Which of 11 sulfur-doped crystals has a change in volume per atom of 1.8 %, within 0.2 %, is examined here with r2SCAN in the unnamed plane-wave code, the change in volume per atom being calculated for one candidate at a time.

For each candidate, the distance to the site's neighbours obtained in earlier calculations is given in the table below.

```
candidate,crystal structure,defect,mean distance to neighbours (Å)
Ti2CN,Pmmn,"S-doped, cell of 32 atoms",2.323
ThBaTe4,C2/m,"S-doped, cell of 36 atoms",2.471
Ta2WMoC4,Amm2,"S-doped, cell of 24 atoms",2.360
TiO2,P4_2/mnm,"S-doped, cell of 24 atoms",2.313
Nb2CN,Imm2,"S-doped, cell of 32 atoms",2.386
CaNi3O4,Pm-3n,"S-doped, cell of 32 atoms",2.079
Ta2O5,Cmmm,"S-doped, cell of 42 atoms",2.389
AlP,NiAs type,"S-doped, cell of 48 atoms",2.577
YSc5In2N8,R3m,"S-doped, cell of 48 atoms",2.514
CaTiGeO5,C2/c,"S-doped, cell of 32 atoms",2.102
AlGa5As6,R3,"S-doped, cell of 24 atoms",2.466
```

Earlier results for sulfur-doped crystals show that those with a larger distance to the site's neighbours mostly have a smaller change in volume per atom. This trend was used to guide the choice of candidates. The search is begun with S-doped Nb2CN, giving 2.7 %. To lower the result, a crystal with a larger distance to the site's neighbours is selected: S-doped ThBaTe4 (2.471 Å). Its calculation yields -0.9 %. The last two results, joined by a straight line, indicate a distance to the site's neighbours of approximately 2.407 Å. The candidate closest to this, S-doped Ta2O5 (2.389 Å), gives 0.3 %. No further crystal was identified. From the results obtained so far and the rule used to guide the search, the desired crystal is expected to have a distance to the site's neighbours between 2.386 Å and 2.389 Å, yet none of the remaining candidates falls in this interval. The closest value was found for S-doped Nb2CN, at 2.7 %.